Here we have 11 crystals that contain hafnium, and we want the one whose formation energy is -1.7953 eV/atom, within 0.1000 eV/atom. We'll compute formation energy candidate by candidate with PBEsol in GPAW 26.7.0. For guidance, this is the known mean atomic mass of each candidate:

| candidate | structure | mean atomic mass (u) |
|---|---|---|
| HfC | NiAs type | 95.3 |
| BaSrHfTiO6 | I-4 | 54.7 |
| Ba2Hf2Bi3Br3 | P-6m2 | 149.8 |
| HfSnPb2O6 | Fm-3m | 80.8 |
| ZrHfAlPt | F-43m | 122.9 |
| HfTaSi2 | Pmmn | 103.9 |
| Sr3HfSn2O9 | P4/mmm | 54.9 |
| Hf2NiPtSi2 | P2_1/m | 111.2 |
| HfWO5 | Cm | 63.2 |
| Zr2HfO6 | P-3m1 | 50.8 |
| SrHfZn2Cd2Sb4 | P2/m | 110.9 |

Here's a helpful pattern: among crystals that contain hafnium, the mean atomic mass and the formation energy tend to rise together. A higher mean atomic mass mostly means a higher formation energy.

We start with HfC, and its formation energy comes out at -0.4428 eV/atom. Too high. Next is HfWO5, whose mean atomic mass is lower at 63.2 u, and it gives -2.6346 eV/atom. Fitting a straight line through the last two results, we'd want a mean atomic mass of roughly 75.5 u. HfSnPb2O6 comes closest among the rest at 80.8 u. It gives -1.9985 eV/atom. Think of it as a window on mean atomic mass, from 80.8 u up to 95.3 u. The results so far, together with the rule behind the search, say the crystal for -1.7953 eV/atom belongs in there. No candidate we still have untried is inside the window. HfSnPb2O6 is the closest, with -1.9985 eV/atom.